**On finding a specified Young's modulus among crystals that contain lutetium**

One of 13 crystals that contain lutetium is to be identified whose Young's modulus comes to 101 GPa, within 6 GPa. The candidates are calculated in turn with PBE in the unnamed plane-wave code.

For each candidate, the table below gives the volume per atom obtained in previous calculations.

| candidate | structure | volume per atom (Å³) |
|---|---|---|
| Lu3InS4 | Pm-3m | 20.889 |
| Lu4SeS3 | Pm-3m | 20.253 |
| Lu2Ga8Cu | P4/mmm | 18.282 |
| LuAl3O6 | R3 | 9.819 |
| LaLuAl2O6 | P-3m1 | 12.669 |
| Lu4Ti3O12 | R-3 | 11.391 |
| LuYTa2O8 | C2 | 12.358 |
| LuYAl2O6 | P-3m1 | 11.807 |
| LuYTa2O8 | P2 | 12.503 |
| Lu3PbS4 | Pm-3m | 21.427 |
| LuNbSiGeO8 | I-4m2 | 11.582 |
| GdLuIn2 | Heusler | 26.464 |
| Lu2AlGaO6 | R3 | 11.053 |

Earlier results for crystals that contain lutetium show that those with a larger volume per atom mostly have a lower Young's modulus. This guides the choice of the next candidate. The first calculation, for LuNbSiGeO8, yields a Young's modulus of 227 GPa. The value lies above the target. Choosing a larger volume per atom, the next candidate is Lu3PbS4 at 21.427 Å³, giving 97 GPa. Since this crystal matches the target of 101 GPa, the search concludes with it.